Calculations with PET-OMat-S in UPET were made one candidate at a time to find which of 14 crystals of space group I-4 had a minimum optical phonon frequency of 55.6 cm⁻¹, with a tolerance of 7.0 cm⁻¹.

Values of the mean nearest-neighbour distance, known for each candidate from earlier work, are given in the table below.

| candidate | mean nearest-neighbour distance (Å) |
|---|---|
| Hg2GeSnAs4 | 2.57 |
| Si4Ge5Sn | 2.45 |
| Al2GaBN4 | 1.74 |
| Si5PbN8 | 1.77 |
| Al5AsP4 | 2.39 |
| Cu2SiSnP4 | 2.31 |
| Be2GeSnAs4 | 2.34 |
| Na4VO4 | 2.01 |
| Si5GeN8 | 1.76 |
| Be4HgTe5 | 2.50 |
| LiGeBO4 | 1.60 |
| Hf5GeN8 | 1.98 |
| ZrSi4GeN8 | 1.78 |
| SiGe5N8 | 1.82 |

For crystals of space group I-4, earlier work had found that the minimum optical phonon frequency tended to be lower when the mean nearest-neighbour distance was larger. This served as a guide in choosing candidates.

For SiGe5N8, the first candidate, the minimum optical phonon frequency was 152.8 cm⁻¹.

Since the result was too high, the search moved to Cu2SiSnP4, a crystal with a larger mean nearest-neighbour distance of 2.31 Å. Its value was 91.5 cm⁻¹.

The value lay above the target. The next candidate therefore had a larger mean nearest-neighbour distance: Be4HgTe5, with 2.50 Å, which gave 56.8 cm⁻¹.

It was thus the crystal that had been looked for, with a result matching the target of 55.6 cm⁻¹.